# Screening films that contain oxygen for a prescribed electron affinity

The aim is to find, among 9 films that contain oxygen, a crystal whose electron affinity is 3.795 eV within 0.100 eV. Each candidate is calculated in turn with PBE in GPAW. The table below gives the band gap of each candidate. All values come from earlier calculations.

```
candidate            crystal structure                   film  band gap (eV)
Ba2LaTaO6(010)                    C2/m                 12.3 Å            2.3
HfSnO4(010)                       Pnc2                  7.3 Å            2.3
ZrO2(100)                     P4_2/mnm                 12.3 Å            3.7
BaSrO2(110)                     P4/mmm                  5.4 Å            1.6
KBrO3(11-20)                       R3m                  6.0 Å            4.7
ZrTiO4(110)                     Pmc2_1                  7.2 Å            3.4
Sr3Ca3Ti6S4O14(100)                  –  8 Å, S at the surface            1.4
VCrO4(110)                      I4_1md                  4.6 Å            0.4
CaTa2O6(100)                  P4_2/mnm                  9.8 Å            3.0
```

Earlier results are available for films that contain oxygen. They show that the electron affinity mostly falls as the band gap rises, so a larger band gap points to a smaller electron affinity. This guides the selection. The first calculation, for KBrO3(11-20), gives 2.102 eV. The result is below the target. A smaller band gap is chosen next: CaTa2O6(100), with 3.0 eV, which gives 4.561 eV. A straight line through the last two results puts the target at a band gap of about 3.5 eV. Of the remaining candidates, ZrTiO4(110) comes nearest, with 3.4 eV. It gives 4.014 eV. A linear estimate gives a band gap of about 3.6 eV. Among the remaining candidates, ZrO2(100) comes closest at 3.7 eV. It gives 3.844 eV. The crystal therefore meets the target. No further candidates were examined.